This section asks which share of S replaced by Te gives NbAg3S4 (P-43m) a lattice parameter a of 6.2241 Å, within 0.0100 Å, and answers it with r2SCAN calculations in VASP 6.6.1. Calculations can be done at 0, 25, 50 and 75 % and at no other setting.

The search begins at 25 %, with a result of 6.1209 Å. This is too low, and one run does not show which way to go, so a second run is made at 75 %. It gives 6.3180 Å. A straight line through the two latest results crosses the target near 51 %. The closest available setting is 50 %, and it yields 6.2204 Å. This is within the tolerance, and the search ends.